One candidate at a time, the ionisation energy of 12 films with (10-10) faces is calculated with HSE06@PBE in GPAW 26.7.0 until one lies within 0.05 eV of 6.30 eV. Relaxation of the crystal structures had been done beforehand with PBE.

Earlier calculations give the band gap of each candidate, as listed below.

| candidate | crystal structure | film | band gap (eV) |
|---|---|---|---|
| K2PtF6(10-10) | P-3m1 | 20.4 Å | 4.60 |
| Al5GaAs6(10-10) | P31m | 18.2 Å | 1.93 |
| AlGa2In3As3P3(10-10) | P31m | 12.3 Å | 1.60 |
| Cs2BrCl(10-10) | R-3m | 4.4 Å | 4.43 |
| Si5PbC6(10-10) | P31m | 4.8 Å | 0.84 |
| ZnS(10-10) | P6_3mc | 11.1 Å | 1.99 |
| CdS(10-10) | wurtzite | 10.9 Å | 2.29 |
| NaNbS2(10-10) | P6_3/mmc | 5.9 Å | 0.59 |
| CdSe(10-10) | wurtzite | 7.6 Å | 2.05 |
| Al5GaN6(10-10) | P31m | 4.7 Å | 3.11 |
| AlAs(10-10) | wurtzite | 7.0 Å | 2.34 |
| SiSn(10-10) | wurtzite | 3.7 Å, H-capped | 2.12 |

The choice draws on earlier results for films with (10-10) faces: those with a larger band gap mostly show a higher ionisation energy. For NaNbS2(10-10), the first candidate, the ionisation energy comes out as 4.32 eV. The value lies below the target, so the search turns to a larger band gap and takes Al5GaN6(10-10), at 3.11 eV. This gives 6.27 eV. Thus the crystal being looked for is found after two runs.